The question considered is which of 13 crystals that contain scandium reaches an effective electron mass of 0.9 mₑ, with a tolerance of 0.1 mₑ. The effective electron mass is computed candidate by candidate, with PBE in SIESTA. The crystal structures were relaxed beforehand with PBEsol.

For reference, the band gaps of the candidates, taken from earlier calculations, are as follows.

<table>
<tr><th>candidate</th><th>band gap (eV)</th></tr>
<tr><td>Sc3AlO6 (R3)</td><td>4.4</td></tr>
<tr><td>LaYSc2O6 (R32)</td><td>4.0</td></tr>
<tr><td>ScInSi2O7 (C2)</td><td>3.7</td></tr>
<tr><td>ScAlGa2N4 (P-42m)</td><td>2.7</td></tr>
<tr><td>ScAl2InO6 (P-3m1)</td><td>3.0</td></tr>
<tr><td>YSc2GaN4 (I-4m2)</td><td>0.6</td></tr>
<tr><td>ScInN2 (Pmmn)</td><td>1.8</td></tr>
<tr><td>Sc5AlIn2N8 (P2)</td><td>1.3</td></tr>
<tr><td>YScSi2O7 (C2/c)</td><td>4.5</td></tr>
<tr><td>YSc2In2N5 (C2/m)</td><td>1.4</td></tr>
<tr><td>Sc2AlGaN4 (P2/m)</td><td>0.9</td></tr>
<tr><td>ScAl2GaN4 (R-3m)</td><td>1.2</td></tr>
<tr><td>Y2ScAlGa4N8 (P3m1)</td><td>1.9</td></tr>
</table>

The search draws on a tendency seen in earlier results for crystals that contain scandium, where those with a larger band gap mostly also have a larger effective electron mass.

Calculated first, Sc5AlIn2N8 has an effective electron mass of 0.5 mₑ.

This result is too low. A crystal with a larger band gap is therefore next. This is Y2ScAlGa4N8, with a band gap of 1.9 eV. It gives 0.2 mₑ.

Against the guiding tendency, the value for Y2ScAlGa4N8 is further from the target. The search continues, taking this into account, since the band gap is not decisive on its own. Since the result is below target, ScAl2InO6 is chosen for its larger band gap of 3.0 eV. It gives 0.5 mₑ.

The straight line through the two most recent results reaches the target at a band gap of about 4.5 eV. YScSi2O7, whose band gap of 4.5 eV is nearest, yields 2.7 mₑ.

On a straight line through the last two points, the target corresponds to a band gap of approximately 3.3 eV. The nearest remaining crystal, ScInSi2O7 (3.7 eV), gives 0.5 mₑ.

A linear estimate from the last two results places the target near a band gap of 3.8 eV. The closest remaining candidate is LaYSc2O6, at 4.0 eV, which yields 0.9 mₑ.

The result is close enough to 0.9 mₑ, so this is the crystal that was looked for. The search took six runs.